The band gap of Al2SeS (R3m) was calculated with Quantum ESPRESSO 7.5 at the PBE+D3(BJ) level for several values of the number of layers, until a value of 1.542 eV was reached within 0.030 eV. The search is limited to the values 1, 2, 3 and 4 layers, at which calculations can be performed.

The search was started at 4 layers, where 1.438 eV was found. The first run was performed at an end of the range of settings and fell short of the target. The remaining candidates therefore lay on one side only, and the calculation was repeated with 2 layers, giving 1.731 eV. The runs at 2 layers and 4 layers lie on either side of the target. An intermediate setting, 3 layers, was therefore used, and 1.540 eV was obtained. This result agrees with the target within the tolerance, so that no further runs were required.